The question was which of these 15 crystals of space group C2/m has a longitudinal speed of sound of 8.7 km/s, give or take 0.2 km/s. I ran the candidates one by one with PET-OMat-S in UPET 0.3.1. From earlier calculations, the candidates have the following mean nearest-neighbour distances.

<table>
<tr><th>candidate</th><th>mean nearest-neighbour distance (Å)</th></tr>
<tr><td>NiCu6</td><td>2.521</td></tr>
<tr><td>FeNi2Mo2</td><td>2.478</td></tr>
<tr><td>V3CrO8</td><td>1.925</td></tr>
<tr><td>HfV3C4</td><td>2.078</td></tr>
<tr><td>Cs3LaLu2S6</td><td>2.928</td></tr>
<tr><td>SiGePb</td><td>2.527</td></tr>
<tr><td>Na2Cu2MoO6</td><td>2.009</td></tr>
<tr><td>VCo4Mo</td><td>2.507</td></tr>
<tr><td>Pb2SeS</td><td>3.035</td></tr>
<tr><td>TaNbVC3</td><td>2.170</td></tr>
<tr><td>Co4NiSi10</td><td>2.310</td></tr>
<tr><td>CrAl8Mo</td><td>2.657</td></tr>
<tr><td>Ti5C2N3</td><td>2.125</td></tr>
<tr><td>Hf3VO8</td><td>2.022</td></tr>
<tr><td>Na4NiPdAs4</td><td>2.676</td></tr>
</table>

Earlier results help here. For crystals of space group C2/m, those with a larger mean nearest-neighbour distance mostly show a lower longitudinal speed of sound. So the mean nearest-neighbour distance guides the search.

1. The first run was for Na4NiPdAs4. It gave a longitudinal speed of sound of 3.4 km/s.
2. That is too low, so I picked a crystal with a smaller mean nearest-neighbour distance: Na2Cu2MoO6, at 2.009 Å. It gave 5.2 km/s.
3. That falls short. A crystal with a smaller mean nearest-neighbour distance should help, so I ran V3CrO8, whose mean nearest-neighbour distance is 1.925 Å. It gave 8.8 km/s.

This one fits, so I stopped here.